### Locating a desired value of minimum direct gap among films that contain selenium

Among 11 films that contain selenium, a crystal with a minimum direct gap of 1.689 eV, within 0.090 eV, was sought by calculating the minimum direct gap of one candidate after another with PBE in VASP. The table below lists the candidates together with their mean nearest-neighbour distance, taken from earlier calculations.

```
candidate         crystal structure    film  mean nearest-neighbour distance (Å)
Ge2Sn2Te3Se(010)                 Cm   4.3 Å                               2.7675
Mg4Te3Se(010)                    Cm   4.5 Å                               2.6347
Zn5Se4S(11-20)                  R3m   4.0 Å                               2.3620
Zn3TeSeS(010)                    Cm   4.1 Å                               2.3571
Mg2SeS(11-20)                  P3m1  12.5 Å                               2.4587
CdPbTeSe(11-20)                 R3m   8.7 Å                               2.7032
Mg5Se2S3(11-20)                 R3m   4.1 Å                               2.4077
SnPbTeSe(11-20)                 R3m   6.7 Å                               2.8158
SnPb4Se5(11-20)                R-3m   8.7 Å                               2.8611
MgZnSeS(11-20)                  R3m   8.1 Å                               2.3813
Mg3Zn3Se5S(010)                  Cm   6.2 Å                               2.4412
```

Among films that contain selenium, a larger mean nearest-neighbour distance has in earlier results mostly gone with a smaller minimum direct gap, which served as a guide in choosing the next candidate.

For Ge2Sn2Te3Se(010), the first crystal calculated, the minimum direct gap is 0.795 eV. Too low a value calls for a smaller mean nearest-neighbour distance, so Mg4Te3Se(010), with 2.6347 Å, follows and gives 2.943 eV. From the last two results, a linear estimate points to a mean nearest-neighbour distance of about 2.7122 Å. Among the crystals not yet calculated, CdPbTeSe(11-20) lies nearest, at 2.7032 Å, and gives 1.851 eV. The search ended without a match. Taken together, the results and the rule that guided the search place the sought crystal at a mean nearest-neighbour distance between 2.7032 Å and 2.7675 Å, yet none of the remaining candidates falls within that interval. The closest value obtained was that of CdPbTeSe(11-20), at 1.851 eV.